This section records a search for the strain along [001] under uniaxial stress at which the volume per atom of Cd5Te2SeS2 (I-4m2) equals 29.354 Å³ to within 0.010 Å³. All runs used AM05 in SIESTA. Only the settings -2.4, -1.2, 0, +1.2 and +2.4 % are open to calculation here.

A first calculation at 0 % gives 29.503 Å³. So far the value is too high. Since stretching a crystal usually gives it more volume, I moved to -1.2 %, which gives 29.430 Å³. Drawing a straight line through the last two points puts the target at about -2.4 %. At -2.4 %, the closest available setting, the result is 29.354 Å³. The result meets the target of 29.354 Å³ within the tolerance, so the search ends after three runs.